# Target minimum direct gap for TiO2 (anatase): search over uniaxial strain along x

For TiO2 (anatase), the uniaxial strain along x giving a minimum direct gap of 2.74 eV within 0.01 eV is located by calculations with r2SCAN in the unnamed code. Calculations are available only at the following settings: 0, +1.37, +3.72 and +5.27 %.

The first run, at 0 %, gives 2.86 eV. The first run used the extreme setting at one end of the available range, and its value was already too high. Only settings on one side of it could therefore bring the value down, and the next run used +3.72 %, which gave 2.74 eV. This meets the target within the tolerance. In total, two runs were needed.